The lattice parameter c of GeO2 (P3_121) should come to 7.27 Å, within 0.05 Å. I searched for the share of O replaced by Se that does this, using r2SCAN in the unnamed plane-wave code. We can only run it at 0, 66.7, 83.3 and 100 %.

I began with a run at 100 %. It came out at 7.43 Å. My first run was at an end of the range. The value came out too high. That leaves settings on one side only, so I moved to 66.7 %. It gives 6.76 Å. The target lies between the results at 66.7 % and 100 %. So I tried 83.3 %, which lies between them. It gave 7.16 Å. 83.3 % and 100 % are neighbours among the settings. The target of 7.27 Å lies between their results, but neither is within the tolerance. The closest is 83.3 %, with 7.16 Å. A straight line between the two reaches the target at about 90 %.